Finding the biaxial strain in the (001) plane that gives MgTi2O4 (spinel) a wanted density

At which biaxial strain in the (001) plane does the density of MgTi2O4 (spinel) reach 3.94 g/cm³, within 0.01 g/cm³? This is answered with PBE calculations in SIESTA. The calculations are limited to -2.4, -1.6, -0.8 and 0 %, and no other settings are possible.

Starting at -1.6 %, the value comes out as 3.97 g/cm³.
Current value: too high. Because stretching a crystal usually lowers its density, the search moves toward -0.8 %. Result: 3.94 g/cm³.
This is within the tolerance, so the search stops here.